## Search among crystals that contain lithium for a target transverse speed of sound

Which of 14 crystals that contain lithium has a transverse speed of sound of 2.154 km/s, within 0.100 km/s? To answer this, I calculated the transverse speed of sound of one candidate after another with MACE-MPA-0 in MACE 0.3.16. The table below gives the volume per atom of every candidate, taken from earlier calculations.

| candidate | volume per atom (Å³) |
|---|---|
| Li4Zn4As3P (P-43m) | 17.331 |
| LiMg6InO8 (P4/mmm) | 10.117 |
| Li4ZnGeO4 (C2/m) | 10.793 |
| LiSn2BiO6 (P4/mmm) | 13.400 |
| LiZn7 (P-6m2) | 14.704 |
| LiTbBi (half-Heusler) | 24.497 |
| Li2In2SiGe3O12 (P1) | 12.422 |
| Li2TiO3 (Immm) | 8.917 |
| Li3GaMo2As2O14 (P-1) | 11.972 |
| Sr6Li2SbAsO12 (R-3) | 14.074 |
| Li2TaBiN4 (C2/m) | 11.927 |
| SrLiNb2O6 (Cmmm) | 12.821 |
| BaLi9Co2 (P6/mmm) | 19.356 |
| LiHg (CsCl type) | 18.483 |

To choose among the candidates, I relied on earlier results for crystals that contain lithium: in these, the transverse speed of sound is mostly lower where the volume per atom is larger.

The transverse speed of sound of Li2TaBiN4, the first candidate, is 2.619 km/s. To bring the result down, I turned to LiSn2BiO6, which has a larger volume per atom of 13.400 Å³. Its result is 3.140 km/s. Against the rule of thumb, LiSn2BiO6 moved the result away from the target. The volume per atom evidently does not determine the outcome alone, and the search continued. Since the result exceeds the target, the next candidate has a larger volume per atom. I took Li4Zn4As3P (17.331 Å³) and obtained 2.864 km/s. Because this is too high, I picked BaLi9Co2 next, with a larger volume per atom (19.356 Å³). The calculation yields 2.134 km/s. This crystal is therefore the one I was looking for.